The goal is to find the share of Al replaced by Ga at which the lattice parameter a of AlP (zinc blende) comes to 5.556 Å, give or take 0.002 Å. The tool for this is revPBE, run in GPAW. The calculations could be run only at 0, 25, 50, 75 and 100 %.

At 100 %, the first calculation yields 5.577 Å. Starting at one end of the range gave a value above the target. The search can now only go in one direction. It continues with 75 %. The result there is 5.567 Å.

By a linear estimate, the target lies near 47 %. The next run uses the closest setting, 50 %. It returns 5.557 Å. The value falls within the tolerance. With three runs, the search is complete.